Finding the biaxial strain in the (10-10) plane that gives SrAuBi (P6_3/mmc) the in-plane stress we want

At which biaxial strain in the (10-10) plane does SrAuBi (P6_3/mmc) reach an in-plane stress of -0.364 GPa, within 0.070 GPa? We answer that by running PBE calculations in VASP. We can only run it at -1, -0.5, +0.5 and +1 %, so those are the settings to pick from.

At +1 %, the result is 0.637 GPa. The value so far is too high, and we know that more stretching needs more tensile stress. That points us to +0.5 %, which gives 0.326 GPa.

The linear estimate from the last two runs puts the target at about -0.61 %. At -0.5 %, the nearest option, we get -0.339 GPa. So we're within the tolerance, and that ends the search.